Reaching a chosen volume per atom in GeO2 (rutile) by adjusting the strain along [100] under uniaxial stress

The target is a volume per atom of 9.979 Å³ (within 0.005 Å³) for GeO2 (rutile). Calculations with PBE in CP2K 2026.2 locate the required strain along [100] under uniaxial stress. We considered exclusively the values -1, 0, +1 and +2 %.

A first calculation at 0 % returns 9.941 Å³. The value so far is too low. Since stretching a crystal usually gives it more volume, the next run uses +2 % and gives 10.011 Å³. The linear estimate from the last two runs is about +1.1 %. At +1 %, nearest to it, the result is 9.976 Å³. This value is within the tolerance, and the search stops here after three runs.